## Search for the pressure that gives YS (rock salt) the wanted density

Here the question is at what pressure the density of YS (rock salt) comes to 5.084 g/cm³ within 0.010 g/cm³, and it is answered by PET-OMAD-S calculations run in UPET. Runs are restricted to 0, 1.5, 3, 4.5 and 6 GPa.

At 6 GPa, the initial value is 5.223 g/cm³.
The value obtained so far is too high. Since pressure raises the density, the next run uses 4.5 GPa, which gives 5.157 g/cm³.
Joining the last two runs by a straight line gives an estimate of about 2.8 GPa, and the closest setting that can be used, 3 GPa, gives 5.089 g/cm³.
Since this is within the tolerance, no further runs are needed, and the search is complete after three runs.